**Steering NbReTe2S2 (single layer) towards a target band gap through the biaxial strain in its plane**

The question is simple: for which biaxial strain in its plane does the band gap of NbReTe2S2 (single layer) come to 0.801 eV, within a margin of 0.030 eV? Calculations with PBEsol in FLEUR supply the answer. Any answer has to come from a short list, since runs are available at 0, +1.2, +2.4 and +3.6 % and nowhere in between.

Starting at +3.6 %, we obtain 0.261 eV. The search began at an extreme setting, and the result came out too low. That leaves settings on one side only. Trying +2.4 % next gives 0.456 eV. On a straight line through the last two points, the target falls at about +0.3 %. The closest setting we can use is 0 %, and it yields 0.803 eV. That is within the tolerance, so the search stops here.

The table below lists every calculation described above, in the order in which it was carried out.

```json
[
  {"strain (%)": 3.6, "band gap (eV)": 0.261},
  {"strain (%)": 2.4, "band gap (eV)": 0.456},
  {"strain (%)": 0, "band gap (eV)": 0.803}
]
```